Biaxial strain in the (001) plane as a control on the mean nearest-neighbour distance of FeNi (P4/mmm)

We ask at which biaxial strain in the (001) plane the mean nearest-neighbour distance of FeNi (P4/mmm) reaches 2.4594 Å, within 0.0050 Å, and answer this with calculations using PBEsol in VASP. Only the settings -2, -1, 0, +1 and +2 % enter the calculations, so the answer must come from among them.

At 0 %, the first calculation yields 2.4731 Å.

The search now has a value that is too high. Because stretching a crystal usually moves its atoms apart, it turns to -2 %, and this run produces 2.4239 Å.

A straight line through the last two runs reaches the target at about -0.6 %. The nearest available setting is -1 %, and it gives 2.4486 Å.

The target of 2.4594 Å falls between the results for -1 % and 0 %, and no setting lies between these two. Neither result is within the tolerance. The best available choice is -1 %, with 2.4486 Å, while a straight line between the two results reaches the target at about -0.6 %.